A search among crystals that contain antimony for a chosen minimum direct gap

Calculations with HSE06+D3(BJ) in VASP were made, one candidate at a time, to find which of 10 crystals that contain antimony reached a minimum direct gap of 1.09 eV, within 0.05 eV. The structures used here had previously been relaxed with PBEsol. The search made use of the mean atomic mass, known for every candidate, as listed in the following table.

\begin{tabular}{lr}
\hline
candidate & mean atomic mass (u) \\
\hline
GaIn2Sb3 (I-4m2) & 110.77 \\
BiSbTe2S (Cm) & 123.60 \\
Al2GaIn3Sb6 (Cm) & 99.89 \\
Na3SbSe4 (I-43m) & 63.33 \\
In5SbAs2P2 (I-4m2) & 90.77 \\
AlInSbAs (Pmm2) & 84.62 \\
LiSbTe2 (R-3m) & 95.97 \\
Rb2CuSbCl6 (P-3m1) & 56.89 \\
LiZnSb (P6\_3mc) & 64.69 \\
GaInSb2 (R3m) & 107.02 \\
\hline
\end{tabular}

For crystals that contain antimony, a higher mean atomic mass had mostly coincided with a smaller minimum direct gap in earlier results, so candidates were selected with this in mind.

For the first candidate, In5SbAs2P2, the calculation gave a minimum direct gap of 0.59 eV. The result was too low. A candidate with a lower mean atomic mass was therefore chosen, AlInSbAs at 84.62 u, and it gave 0.89 eV. The value fell short of the target, and Na3SbSe4, whose mean atomic mass of 63.33 u was lower, was calculated next. It gave 1.82 eV. Since the result was too high, the next candidate was chosen with a higher mean atomic mass. This was LiZnSb (64.69 u), which gave 1.10 eV. This crystal met the target within the tolerance, which concluded the search after four runs.